**Target minimum optical phonon frequency among crystals of four elements**

Which of 12 crystals of four elements has a minimum optical phonon frequency of 61 cm⁻¹, within 2 cm⁻¹? Minimum optical phonon frequency is calculated for one candidate at a time with PET-MAD-S 1.6 in UPET 0.3.1. Earlier calculations give the following bulk modulus for each candidate.

| candidate | bulk modulus (GPa) |
|---|---|
| MgHg4Te3Se2 (I-4m2) | 41.60 |
| GaIn5As3P3 (Cm) | 60.84 |
| Zr10AlGaSb6 (P-31m) | 101.56 |
| Li4CuAsF3 (P6/mmm) | 42.87 |
| CaGa2GeTe (P6_3mc) | 46.25 |
| AlIn2As2N (Imm2) | 81.57 |
| InAuPdSn (P3m1) | 89.41 |
| Ga3In2SbAs4 (R3m) | 55.34 |
| CaLiInF6 (P-31c) | 62.06 |
| MgZn3HgTe5 (R3m) | 42.18 |
| ZnCdSi2As4 (I-4) | 66.43 |
| MgHg3SeS3 (Pm) | 52.48 |

Trend used for selection, valid for crystals of four elements: a higher bulk modulus usually goes with a higher minimum optical phonon frequency, according to earlier results. First calculated: CaLiInF6, with a minimum optical phonon frequency of 84 cm⁻¹. This is too high, so a crystal with a lower bulk modulus is next: Li4CuAsF3, with 42.87 GPa. It gives 60 cm⁻¹. The result matches 61 cm⁻¹, so this crystal is the one sought. The search ends after two runs.